The minimum direct gap of Al2NCl (single layer) depends on the biaxial strain in its plane, and HSE06+D3(BJ) runs in VASP are used to find where it reaches 3.634 eV, within 0.008 eV. The crystal structures were relaxed beforehand with a different method, PBE. Calculations can be performed at 0, +0.75, +1.5 and +3 % only.

A first calculation at 0 % gives 3.542 eV. With the first run at an end of the range and its value too low, only one direction is left to explore. The workflow continues with +1.5 %: 3.634 eV. That lies within the tolerance, which ends the search.